### Searching crystals of space group P-4m2 for a given maximum zone-centre phonon frequency without LO shift

Here the search is over 12 crystals of space group P-4m2 for a maximum zone-centre phonon frequency without LO shift of 129 cm⁻¹, allowing 20 cm⁻¹. The calculations are done one at a time with SevenNet-0 in SevenNet.

For each candidate we already have the volume per atom from earlier calculations:

\begin{tabular}{lr}
\hline
candidate & volume per atom (Å³) \\
\hline
LuTaS4 & 19.993 \\
Hf3WO8 & 11.099 \\
AlPtMo6 & 15.604 \\
GaInP2 & 23.490 \\
Cr2PCl & 20.508 \\
Gd2AuSn4 & 26.906 \\
ZrGeO4 & 11.102 \\
YTaO4 & 11.605 \\
MoSiC2 & 11.608 \\
TaCo3Rh3W & 13.455 \\
Si2SnCO8 & 17.532 \\
ZrHf3Se8 & 23.565 \\
\hline
\end{tabular}

Earlier results for crystals of space group P-4m2 suggest that a larger volume per atom usually goes with a lower maximum zone-centre phonon frequency without LO shift, and we use that to guide the choice.

I started with MoSiC2, whose maximum zone-centre phonon frequency without LO shift comes out as 685 cm⁻¹. Too high, so the next choice is GaInP2, whose volume per atom is larger at 23.490 Å³. The result is 311 cm⁻¹. That is too high, so the next candidate should have a larger volume per atom: Gd2AuSn4, with 26.906 Å³. It gives 137 cm⁻¹. That is within tolerance, so this crystal is the answer to the search.